I searched 11 crystals of four elements for one with a volume per atom of 26.8 Å³, allowing 0.7 Å³ either way. The volume per atom of each candidate came from a separate PBEsol calculation in VASP 6.6.1.

Before starting, we already had the mean atomic mass for all candidates, given in the following table.

| candidate | mean atomic mass (u) |
|---|---|
| Zn4Hg2Te3Se3 (P3m1) | 106.87 |
| AlInSbP (Cm) | 73.63 |
| HfTi2CN2 (P-3m1) | 52.37 |
| Ti2V2SiGe (P4mm) | 49.72 |
| Si5Ge3PbC3 (Pm) | 50.13 |
| HfGe2SnO8 (P2/m) | 47.54 |
| In4CdP4S (R3m) | 72.76 |
| Sr2NbRuO6 (P4/mmm) | 46.52 |
| Cs2Sr2Br3Cl3 (P-4m2) | 78.71 |
| Li2HfMoO4 (P-6m2) | 44.04 |
| Ti2Nb2Co3Ru (Fmmm) | 69.93 |

Among crystals of four elements, a higher mean atomic mass has mostly gone with a larger volume per atom in earlier results. I used that to guide the choice.

Starting with In4CdP4S, the calculated volume per atom is 25.3 Å³. Too low, so the next choice is a crystal whose mean atomic mass is higher. That is AlInSbP, at 73.63 u, and it comes out at 26.9 Å³. That is close enough to 26.8 Å³, so the search stops with this crystal.